Among 13 crystals that contain tungsten, you look for a longitudinal speed of sound of 5.2 km/s, with a tolerance of 0.1 km/s. The calculations run one by one in UPET 0.3.1 with PET-OMAD-S.

Here is the known mean atomic mass of each candidate.

```
candidate        mean atomic mass (u)
CoW2B2 (Immm)                      90
Ta2WMo2 (Fmmm)                    148
WMoO5 (Amm2)                       51
W4Mo3 (I4/mmm)                    146
TaWC (P3m1)                       126
Mg3W2 (Fmmm)                       88
WP (I4_1md)                       107
W3As4 (I4/mmm)                    122
TaWMoN3 (P3m1)                     84
W3Mo5N8 (P-3m1)                    71
VWSi4 (C2/m)                       58
TaWMoP3 (P3m1)                     92
CrWO6 (P4/nmm)                     41
```

Earlier results for crystals that contain tungsten show that a higher mean atomic mass mostly goes with a lower longitudinal speed of sound. We use this to choose the next candidate.

1. The search begins with TaWMoP3. The calculation yields a longitudinal speed of sound of 6.0 km/s.
2. To bring the value down, you take TaWC, with a higher mean atomic mass (126 u), and obtain 5.2 km/s.

TaWC meets the target with 5.2 km/s, after two runs.